## Which biaxial strain in the (010) plane gives TiNi (P2_1/m) the wanted maximum zone-centre phonon frequency without LO shift

At which biaxial strain in the (010) plane does the maximum zone-centre phonon frequency without LO shift of TiNi (P2_1/m) reach 264.2 cm⁻¹, within 0.9 cm⁻¹? We answer this with PET-MAD-S 1.6 calculations in UPET 0.3.1. We can run calculations only at -4.5, -3, -1.5 and 0 %.

Starting at 0 %, the calculation gives 256.4 cm⁻¹. An extreme setting gives the first value, and that value is too low. The search therefore continues on the one remaining side with -1.5 %, which returns 257.8 cm⁻¹. Continuing in the same direction, we run at -3 %, which returns 263.9 cm⁻¹. The target of 264.2 cm⁻¹ is met within the tolerance, so no further run is needed.

The runs described above appear below in the order in which they were carried out.

| strain (%) | max. phonon at Γ, no LO shift (cm⁻¹) |
|---|---|
| 0 | 256.4 |
| -1.5 | 257.8 |
| -3 | 263.9 |